# Finding the biaxial strain in the (0001) plane that gives Ga2CdSnO6 (P-3m1) a target in-plane stress

For Ga2CdSnO6 (P-3m1), the in-plane stress should come to −4.30 GPa, within 0.30 GPa. Calculations with PBE+D3(BJ) in VASP 6.6.1 determine the biaxial strain in the (0001) plane needed. Calculations are available only at the following settings: -2, -1, +1 and +2 %.

A first calculation at +2 % yields 1.66 GPa. The value so far is too high. Since more stretching needs more tensile stress, the next run moves to +1 %, which gives 1.28 GPa.

The last step did not go far enough. At −1 % the result is −1.93 GPa. A straight line through the last two runs reaches the target at about −2.5 %. The nearest available setting is −2 %, which gives −4.32 GPa. Here the result meets the tolerance, and the search ends.